# Screening crystals of space group P3m1 for a chosen minimum direct gap

Runs with r2SCAN+rVV10 in VASP are used to find a crystal with a minimum direct gap of 3.522 eV, within 0.100 eV. There are 11 crystals of space group P3m1 to choose from, and they are calculated one at a time. A prior relaxation with r2SCAN provided the structures for these calculations.

Each candidate appears below with its known mean atomic mass.

```
candidate   mean atomic mass (u)
MgBeHgS3                      55
Al3SbAs2                      59
MgTiN2                        25
ZrHfGeO6                      49
ZnSiN2                        30
CaTiN2                        29
AlIn3As4                      84
GaAl3N4                       26
SiC                           20
HfSi3C4                       39
ZnCd2HgTe4                   125
```

Within crystals of space group P3m1, the minimum direct gap is mostly smaller where the mean atomic mass is higher. This rule from earlier results directs the search. Candidate 1 is AlIn3As4, with a minimum direct gap of 0.521 eV. Too low a value calls for a lower mean atomic mass. The next candidate is SiC, at 20 u. The result is 3.506 eV. The tolerance is met. The search ends after two runs.